### Dependence of the density of Ba2LaSbO6 (C2/m) on the pressure and search for a target value

The question addressed here is which pressure yields a density of 6.673 g/cm³ for Ba2LaSbO6 (C2/m), within 0.050 g/cm³. It is answered by PW91 calculations in SIESTA 5.4.2. Runs are possible at 0, 3, 6 and 12 GPa only, and no other settings were considered.

The initial run is performed at 0 GPa and gives 6.258 g/cm³. The last value was found to be too low. This points to the side of 6 GPa, because pressure raises the density, and a value of 6.565 g/cm³ was obtained with that setting. The target has not yet been reached in the direction taken, and the search is continued at 12 GPa, where 6.831 g/cm³ is obtained. The target of 6.673 g/cm³ lies between the results for 6 GPa and 12 GPa, which are neighbouring settings, but neither result is within the tolerance. The closest is 6 GPa, with 6.565 g/cm³. Linear interpolation between the two results reaches the target at about 8.4 GPa.